**Picking one of the films with (11-20) faces by its electron affinity**

The task is to find which of 13 films with (11-20) faces has an electron affinity of 3.66 eV, within 0.03 eV. The electron affinity is calculated one candidate at a time with r2SCAN in VASP.

Earlier calculations give the band gap for every candidate, listed here:

| candidate | crystal structure | film | band gap (eV) |
|---|---|---|---|
| Al3GaP2N2(11-20) | P3m1 | 8.7 Å | 1.4 |
| AlGaIn3P5(11-20) | R3m | 6.1 Å | 0.9 |
| AlInBiAs(11-20) | R3m | 15.6 Å | 0.6 |
| La2SO2(11-20) | P-3m1 | 8.0 Å | 2.9 |
| MgCdS2(11-20) | R-3m | 11.4 Å | 1.3 |
| Al3AsPN(11-20) | P3m1 | 3.7 Å | 2.1 |
| GaInAsN(11-20) | P3m1 | 3.8 Å | 2.1 |
| Al4GaSb5(11-20) | R3m | 4.3 Å | 1.6 |
| Ge3Sn2Te4Se(11-20) | R3m | 6.4 Å | 0.7 |
| SrAlSnH(11-20) | P3m1 | 6.7 Å | 0.2 |
| Sn3Te2Se(11-20) | P-3m1 | 8.7 Å | 0.8 |
| Si3Ge(11-20) | R3m | 15.5 Å, H-capped | 1.0 |
| BeCdHgSe3(11-20) | P3m1 | 6.1 Å | 1.8 |

Earlier results for films with (11-20) faces show that those with a larger band gap mostly have a smaller electron affinity. That gives a sensible way to choose which candidate to try. For the first run I took AlGaIn3P5(11-20), and the result is 4.67 eV. The value is too high. Going to a larger band gap leads to BeCdHgSe3(11-20) at 1.8 eV, which gives 4.14 eV. The last two results, joined by a straight line, reach the target at a band gap near 2.6 eV. La2SO2(11-20) is the nearest remaining candidate, at 2.9 eV, and comes out at 1.45 eV. That is too low, so the next candidate should have a smaller band gap: Al3AsPN(11-20), with a band gap of 2.1 eV. It gives 3.67 eV. This crystal is the answer, since its result is within the tolerance of the target.